What strain along [010] under uniaxial stress gives W3MoSe8 (Pmm2) the wanted uniaxial stress

Question: at which strain along [010] under uniaxial stress does the uniaxial stress of W3MoSe8 (Pmm2) reach −2.2 GPa, within 0.2 GPa? I answer it with PET-OMat-S+D3(BJ) calculations in UPET 0.3.1. My calculations are restricted to -3, -1.5, +1.5 and +3 %, so the answer has to come from those runs.

Starting point: +1.5 %, giving 0.7 GPa. The value so far is too high. Since more stretching needs more tensile stress, I moved to −1.5 %, which gives −1.0 GPa. Taking the last two points as a straight line puts the target at roughly −3.6 %, so I go to −3 %, the nearest setting. It gives −2.3 GPa. Close enough to −2.2 GPa. I stop the search after three runs.